The maximum zone-centre phonon frequency without LO shift across crystals of two elements and the search for a target value

The study searches 11 crystals of two elements for one with a maximum zone-centre phonon frequency without LO shift of 310.08 cm⁻¹, within 10.00 cm⁻¹. We compute the maximum zone-centre phonon frequency without LO shift for one candidate after another, using PBEsol in the unnamed code. For every candidate, we know the mean atomic mass in advance, as the table shows.

| candidate | structure | mean atomic mass (u) |
|---|---|---|
| Ta8Pt | I4/mmm | 182.5 |
| VGa | Cmcm | 60.3 |
| ZrSe | NiAs type | 85.1 |
| AlNi | P4/mmm | 42.8 |
| Nb3W2 | Fmmm | 129.3 |
| EuSn3 | Cu3Au type | 127.0 |
| Co5B2 | C2/c | 45.2 |
| HfMo2 | cubic Laves | 123.5 |
| AlS | Pnnm | 29.5 |
| TaAg5 | C2/m | 120.0 |
| FeBi2 | I4/mcm | 157.9 |

The choice follows a trend in earlier results for crystals of two elements: a higher mean atomic mass usually comes with a lower maximum zone-centre phonon frequency without LO shift.

EuSn3 comes first and gives 135.56 cm⁻¹. The result falls short of the target. We therefore pick VGa, whose mean atomic mass is lower at 60.3 u, and obtain 315.65 cm⁻¹. That matches the target of 310.08 cm⁻¹, and the search stops after two runs.